For AlInAsP (R3m), the biaxial strain in the (11-20) plane is sought at which the minimum direct gap comes to 0.58 eV, with a tolerance of 0.01 eV. Each run uses LDA as implemented in GPAW. Geometries were taken from a prior relaxation with PBE. The available runs are restricted to the settings -0.8, 0, +0.8 and +1.6 %.

The initial run is made at 0 % and gives 0.83 eV. The value is too high, but one run alone does not indicate the direction of change, so a second run follows at +0.8 %, giving 0.70 eV. A linear estimate from the last two runs places the target near +1.54 %. The closest setting available, +1.6 %, yields 0.58 eV. The result agrees with the target of 0.58 eV within the tolerance, so no further run is needed.